We want the biaxial strain in the (010) plane at which Sc4InN5 (Immm) has a band gap of 0.458 eV, give or take 0.005 eV. I used PBEsol in VASP 6.6.1 to find it. The geometries come from an earlier relaxation with PBE. That is not the method behind the values here. The settings available to me are -1.6, -0.8, 0, +0.8 and +1.6 %, and nothing in between.

The first run, at 0 %, gives 0.522 eV. This is too high. I needed a second point to see the direction. At +0.8 % I get 0.488 eV. The linear estimate from the last two runs is about +1.51 %. I used +1.6 %, the closest setting, and got 0.456 eV. This one is within the tolerance. The search is finished.